The question here is at which share of Si replaced by Bi the lattice parameter a of Si (Ia-3) reaches 6.63 Å, within 0.01 Å. We answer it with PBEsol calculations in the unnamed plane-wave code. The available settings are limited to 0, 1.56, 3.12 and 6.25 %.

At 6.25 %, the first calculation yields 6.70 Å. The value from the first run, made at one end of the range of settings, is too high. The remaining candidates all lie on one side of it. Taking 1.56 % next, we get 6.62 Å. This is close enough to the target, and no further runs are needed. By interpolation between the runs, the setting for exactly 6.63 Å is close to 2.15 %.